The question here is at which pressure the band gap of MgZn2O3 (Imm2) reaches 1.67 eV, within 0.01 eV. I answer it with calculations using PBE in VASP 6.6.1. The setup allows runs at 0, 5, 10, 15 and 20 GPa, with no settings in between or beyond these.

Starting at 0 GPa, the calculation gives 1.42 eV.

The value from the first run, taken at an end of the range, was too low. The settings left to try all lie on the same side of it. Of these, 5 GPa is next, with a result of 1.50 eV.

The straight line through the two latest points crosses the target at roughly 15.6 GPa. At 15 GPa, the nearest setting, the value is 1.65 eV.

Still short of the target in the same direction. The run at 20 GPa gives 1.71 eV.

The target of 1.67 eV sits between the results for 15 GPa and 20 GPa, two neighbouring settings, and neither result is close enough. So the search stops here without a match. The closest run is 15 GPa, which gives 1.65 eV. A straight line between the two results would cross the target at about 16.7 GPa.